We look for a crystal with a density of 8.0 g/cm³, within 0.2 g/cm³, among 11 crystals that contain samarium, calculating one candidate after another with PBEsol in VASP 6.6.1.

The table below gives the mean atomic mass, already known, for each of the candidates.

```
candidate  structure  mean atomic mass (u)
SmY           P4/mmm                   120
SmTi2AlN      P4/mmm                    57
LaSmCl6          P-6                    63
NaSmO2      P6_3/mmc                    51
SmScIr4        F-43m                   161
KSmO2       P6_3/mmc                    55
Sm2NiSnO6     P4/mmm                    57
SmCo2Ge2      I4/mmm                    83
SmInRh2Bi       I4mm                   136
SmGa2FeNi      I-4m2                    81
SmIn5Rh       P4/mmm                   118
```

Looking at earlier results for crystals that contain samarium, a higher mean atomic mass generally comes with a higher density. This trend, limited to crystals that contain samarium, shapes the search.

First up is LaSmCl6: its density comes out at 4.2 g/cm³. The result falls short, pointing to a crystal with a higher mean atomic mass. We take SmIn5Rh, at 118 u, and obtain 8.6 g/cm³. Too high, so we turn to a lower mean atomic mass, choosing SmCo2Ge2 (83 u), which gives 8.7 g/cm³. SmCo2Ge2 goes the wrong way, which shows that the mean atomic mass alone does not decide the outcome. The search continues. To bring the value down, the next choice has a lower mean atomic mass: SmGa2FeNi, at 81 u, giving 8.1 g/cm³. With that result, the search has found its crystal, after four runs.